# The mean nearest-neighbour distance of crystals that contain platinum and a search for a target value

This part looks for a crystal among 11 crystals that contain platinum whose mean nearest-neighbour distance is 2.61 Å, with a tolerance of 0.03 Å. Candidates are calculated one after the other with r2SCAN, using VASP 6.6.1.

The following table gives the mean atomic mass of all candidates, which is known beforehand.

| candidate | mean atomic mass (u) |
|---|---|
| Hf2NiPtSi4 (Pm) | 90 |
| PtAs (NiAs type) | 135 |
| BaPtSn (P2_13) | 150 |
| CuPtW2 (Pmm2) | 157 |
| TiPt (R-3m) | 121 |
| InPt (CsCl type) | 155 |
| AlCu2Pt (Heusler) | 87 |
| PtO2 (fluorite) | 76 |
| Nb6InPt (Pm-3) | 108 |
| TaPtSi (Pnma) | 135 |
| Cs2PtH3F3 (Fmm2) | 58 |

Earlier results for crystals that contain platinum show that those with a higher mean atomic mass mostly also have a larger mean nearest-neighbour distance. This was used to guide the choice of candidates.

The first calculation is for PtO2 and gives 2.17 Å.

This is too low, so the next candidate has a higher mean atomic mass: PtAs, with 135 u. It gives 2.62 Å.

This result is close enough to the target of 2.61 Å, so the search ends with this crystal after two runs.